Using the unnamed code with PBE, we locate the pressure at which InP (zinc blende) reaches a width of the top valence band of 2.74 eV to within 0.01 eV. The available settings are limited to -2, -1, 0, 0.3, 0.7, 1.5, 3, 5 and 7.5 GPa.

The first run, at 0 GPa, gives 2.69 eV. This is too low, and a single run does not show which way to go, so we add a run at -1 GPa. It gives 2.62 eV. From a straight line through the two most recent runs, the target lies at roughly 0.71 GPa. At 0.7 GPa, the closest available setting, we find 2.74 eV. This value is within the tolerance, which ends the search.